Searching among crystals of three elements for a crystal with a target band gap

This experiment searches 14 crystals of three elements for a band gap of 3.333 eV, allowing 0.200 eV either way. Each candidate is calculated separately with HSE06, using VASP. Structural relaxation was not part of these runs. It had been done before, with PBE.

Known values of the mean atomic mass for the candidates are as follows.

| candidate | mean atomic mass (u) |
|---|---|
| Bi2SO2 (I4/mmm) | 96 |
| CaPdF6 (R-3) | 33 |
| Rb2Pd3Te4 (Fddd) | 111 |
| Na2Hf2O5 (P4/mmm) | 54 |
| Pb5Te2Se3 (C2/m) | 153 |
| Mn2TeO (P-6m2) | 63 |
| MgZn3O4 (Pm-3m) | 36 |
| Ga2SbAs (P3m1) | 84 |
| Na3BrCl2 (P-6m2) | 37 |
| Li2HgI4 (P-42m) | 103 |
| ZrTiO4 (I4_1/amd) | 34 |
| GaIn2P3 (P3m1) | 65 |
| Mg2PCl (P3m1) | 29 |
| ScAlN2 (P4/mmm) | 25 |

Among crystals of three elements, a higher mean atomic mass has mostly gone together with a smaller band gap in earlier results. The search uses this as a guide.

We start with Pb5Te2Se3. Its band gap comes out as 0.981 eV. The value is too low. We move to a lower mean atomic mass and take Bi2SO2 (96 u), which gives 1.509 eV. The value is too low, so the search turns to a lower mean atomic mass: Na2Hf2O5, at 54 u, gives 3.416 eV. That is within the tolerance, so this is the crystal the search was meant to find.